**Matching a required substitution energy within cadmium-doped crystals**

To find a substitution energy of 8.172 eV within 0.100 eV among 9 cadmium-doped crystals, the candidates are calculated one by one with PBE in the unnamed code. Earlier calculations give the change in volume per atom of each candidate, listed in the following table.

```
candidate      crystal structure                                                               defect  change in volume (%)
Mg2AgPd                     Cmmm  Cd-doped, +1.2% biaxial strain in the (110) plane, cell of 32 atoms                   0.4
AlAg6Sn                     Pmm2                                           Cd-doped, cell of 32 atoms                   0.8
TiTaAl2                     P2/m                                           Cd-doped, cell of 36 atoms                   0.7
NaMnO2                      P2/c                                           Cd-doped, cell of 32 atoms                   1.3
Al4In4Sb3AsP4                R3m                                           Cd-doped, cell of 32 atoms                  -0.2
GaBO3                       R-3c                                           Cd-doped, cell of 40 atoms                   4.9
In2Ni3S2                    R-3m                                           Cd-doped, cell of 28 atoms                  -0.1
MgRuSn4                   I4/mcm                                           Cd-doped, cell of 24 atoms                   0.8
AlTlAsP                      R3m                                           Cd-doped, cell of 32 atoms                  -1.1
```

For cadmium-doped crystals, earlier results indicate that the change in volume per atom and the substitution energy mostly rise together: a larger change in volume per atom tends to accompany a higher substitution energy. The choice of candidates follows this.

First, Cd-doped Mg2AgPd is calculated, giving a substitution energy of 0.206 eV. Too low a value calls for a larger change in volume per atom, so Cd-doped GaBO3 (4.9 %) follows. It gives 8.108 eV. The crystal therefore meets the requirement, and no further candidate is examined.